Goal: an electronic permittivity of 3.75, within 0.10, among 13 crystals that contain scandium. Method PBE, program VASP, one crystal per run. Candidates with their minimum direct gap, as calculated before:

```json
[
  {"candidate": "LaScO3 (P2_1/m)", "minimum direct gap (eV)": 4.0},
  {"candidate": "ScInSi2O7 (C2)", "minimum direct gap (eV)": 3.5},
  {"candidate": "ScN (zinc blende)", "minimum direct gap (eV)": 2.4},
  {"candidate": "Sr2ScTaO6 (C2/m)", "minimum direct gap (eV)": 3.4},
  {"candidate": "ScBO3 (R-3c)", "minimum direct gap (eV)": 4.1},
  {"candidate": "ScAl2InO6 (R3)", "minimum direct gap (eV)": 3.5},
  {"candidate": "LiScAs2O7 (C2)", "minimum direct gap (eV)": 3.6},
  {"candidate": "ScInN2 (Pmmn)", "minimum direct gap (eV)": 1.8},
  {"candidate": "Sc2SiGeO7 (Cm)", "minimum direct gap (eV)": 4.5},
  {"candidate": "YScN2 (P3m1)", "minimum direct gap (eV)": 2.0},
  {"candidate": "CuScO2 (P3m1)", "minimum direct gap (eV)": 1.4},
  {"candidate": "ScTaSn2O6 (Pmm2)", "minimum direct gap (eV)": 2.1},
  {"candidate": "Sc2O3 (P6/mmm)", "minimum direct gap (eV)": 1.8}
]
```

Previous results for crystals that contain scandium: larger minimum direct gap, mostly lower electronic permittivity. Used to order the candidates.

Start with ScAl2InO6: 4.20.

Above target. The next candidate, LaScO3, has a larger minimum direct gap of 4.0 eV and returns 4.14.

Above target, so larger minimum direct gap next: ScBO3, minimum direct gap 4.1 eV, gives 3.91.

Too high, so the search moves to a larger minimum direct gap. Sc2SiGeO7, with 4.5 eV, gives 3.70.

That meets the target of 3.75, so this crystal is the one looked for. Stopped after four runs.